Which of 12 crystals with the rock-salt structure had a maximum zone-centre phonon frequency without LO shift of 109 cm⁻¹, within 20 cm⁻¹? We calculated one candidate after another with r2SCAN in the unnamed plane-wave code.

The volume per atom of each candidate was known from earlier calculations:

```
candidate  volume per atom (Å³)
NdTe                      33.28
TiC                       10.13
RbI                       50.66
YS                        21.10
SrO                       17.17
KCl                       31.15
SiGe                      17.58
CdO                       13.03
TiN                        9.48
SiPb                      24.58
RbH                       27.06
SiSn                      22.15
```

In earlier results for crystals with the rock-salt structure, the maximum zone-centre phonon frequency without LO shift was mostly lower when the volume per atom was larger. The candidates were chosen with this in mind.

We started with YS, which gave 291 cm⁻¹. To bring the value down, we picked NdTe, with a larger volume per atom of 33.28 Å³, and obtained 141 cm⁻¹. Too high: the next choice was RbI, whose volume per atom was larger at 50.66 Å³. The result was 75 cm⁻¹. The results from three runs and the search rule narrowed the volume per atom of the wanted crystal to between 33.28 Å³ and 50.66 Å³. No untried candidate fell inside those bounds, so the search ended without a find. The closest value obtained was 141 cm⁻¹, for NdTe.